Matching a prescribed ionisation energy within a set of films that contain zinc

The question here is which of 9 films that contain zinc has an ionisation energy of 4.942 eV, within 0.050 eV. The ionisation energy is calculated for one candidate at a time with PBE in Quantum ESPRESSO 7.5.

Earlier calculations give the band gap of each candidate, as listed below.

```
candidate         crystal structure                     film  band gap (eV)
Mg3ZnO4(100)                 I4/mmm                    6.4 Å           2.28
Zn3TeSe2(10-10)                   –  10 Å, Te at the surface           1.09
MgZn4S5(11-20)                  R3m                    5.8 Å           2.72
ZnSb(010)                      Pbca                   11.7 Å           0.37
ZnCd2Se2S(010)                   Cm                    6.3 Å           1.65
ZnWO4(001)                     P2/c                   10.0 Å           3.29
ZnGeN2(010)                  Pna2_1                    6.5 Å           1.54
Zn2CdHgS4(11-20)               P3m1                    4.0 Å           2.15
MgZnO2(11-20)                 P-6m2                    8.8 Å           1.32
```

The choice of the next candidate draws on earlier results for films that contain zinc: there, a larger band gap mostly accompanies a higher ionisation energy.

For ZnGeN2(010), the first candidate, the ionisation energy comes out as 5.951 eV.

Since the value is too high, a crystal with a smaller band gap is chosen next. This is ZnSb(010), with 0.37 eV, and it gives 4.399 eV.

A straight line through the last two results puts the target at a band gap of about 0.78 eV. Of the candidates left, Zn3TeSe2(10-10) comes nearest at 1.09 eV, and it gives 4.926 eV.

The tolerance is satisfied, which identifies this crystal as the one the search was looking for.